The band gap of InAs (wurtzite) as a function of thickness of a film with (10-10) faces: locating the target

We want the thickness of a film with (10-10) faces at which the band gap of InAs (wurtzite) comes to 1.48 eV, give or take 0.05 eV, and we are finding it with PBEsol+D3 in SIESTA 5.4.2. We can carry out the calculations at 3.7, 7.4, 11.2 and 14.9 Å, and at no other settings.

We started at 14.9 Å and got 0.52 eV. A value that is too low from the very end of the range narrows things down to one side. Our next run therefore used 11.2 Å, and it returned 0.70 eV. The last step helped but did not reach the target, so we continued to 7.4 Å. The result is 0.94 eV. We are heading the right way and need to go further, so the next run is at 3.7 Å. It comes out at 1.51 eV. This is close enough to the target of 1.48 eV, and we stop after four runs.

All runs from this round are collected below, oldest first.

```
thickness (Å)  band gap (eV)
14.9                    0.52
11.2                    0.70
7.4                     0.94
3.7                     1.51
```